Target: a c-axis Drude plasma energy of 5.0 eV, within 0.3 eV. The candidates are 12 crystals that contain copper. We run PBE calculations in VASP, one crystal after another. Earlier calculations give the Fermi velocity of each candidate. The table below lists them.

```
candidate	structure	mean Fermi velocity (×10⁵ m/s)
V2AlCu	P3m1	2.3
CuAgSnBi	P3m1	8.2
TiAlNiCu	P4mm	3.6
Al3Cu	I4/mmm	12.8
Cu2AgSn	P-6m2	8.7
Ni2CuRu	P-6m2	3.1
Al3Cu	P4/mmm	11.1
TiAl2Cu	R3m	3.1
CaCuO2	P4/mmm	6.6
TiCoCuPd	P4mm	2.6
CuPt	WC type	7.4
Al3Cu	R-3m	10.2
```

We pick candidates using earlier results for crystals that contain copper. In that group, Fermi velocities and c-axis Drude plasma energies mostly rise together.

First up is Cu2AgSn, with a c-axis Drude plasma energy of 7.7 eV. Above target. The next choice is TiAlNiCu, with a lower Fermi velocity of 3.6 ×10⁵ m/s. Its result is 4.3 eV. This is too low. So we pick a crystal with a higher Fermi velocity: CaCuO2, at 6.6 ×10⁵ m/s. It gives 0.6 eV. CaCuO2 went the wrong way. The Fermi velocity alone does not decide the outcome. Since the value is too low, we look for a higher Fermi velocity. CuAgSnBi has 8.2 ×10⁵ m/s. It gives 5.2 eV. This is the crystal the search was after. It took four runs to find it.